Worked example: the pressure at which CsK2Sb (Heusler) reaches a given density

The task is to find the pressure at which CsK2Sb (Heusler) has a density of 4.360 g/cm³, within 0.050 g/cm³. Each trial is a PBEsol calculation in ABINIT 10.8.3. Only the settings 0, 1.5, 3, 4.5 and 6 GPa can be computed. Intermediate values are not available.

The opening run is made at 1.5 GPa, and it returns 3.874 g/cm³.

As the current value is too low and pressure raises the density, the search moves to 4.5 GPa. This gives 4.345 g/cm³.

We are within the tolerance, so the search is complete.